# A search over the pressure for a wanted shortest interatomic distance of TiBe12 (P6/mmm)

The aim of this experiment is to find the pressure at which TiBe12 (P6/mmm) has a shortest interatomic distance of 2.056 Å, with a tolerance of 0.003 Å. The runs use PBEsol in the unnamed plane-wave code. Calculations are available only at the following settings: -2, -1, 0, 0.3, 0.7, 1.5, 3, 5, 7.5 and 10 GPa.

The first run, at 7.5 GPa, gives 2.068 Å. The present result is too high, and pressure usually brings the atoms closer together. This points to 10 GPa as the next setting. There the value comes out at 2.056 Å. That is within the tolerance, and no further run is needed.